## Exercise: the strain along [1-100] under uniaxial stress that gives BeCdHgTe3 (P3m1) a chosen transverse strain

Problem: for BeCdHgTe3 (P3m1), which strain along [1-100] under uniaxial stress brings the transverse strain to -0.269 % within 0.050 %? Each trial is a MACE-MPA-0 calculation in MACE 0.3.16. We may compute the crystal at -1.5, -0.75, +0.75 and +1.5 % and at no other setting.

We begin at -0.75 % and obtain 0.248 %. With the value too high and given that a crystal that is stretched in one direction usually shrinks across it, the search moves to +1.5 %. Result: -0.495 %. A straight line through the last two runs reaches the target at about +0.82 %. The nearest available setting is +0.75 %, which gives -0.248 %. So the setting sought is +0.75 %, where the value is -0.248 %. It took three runs to reach -0.269 %.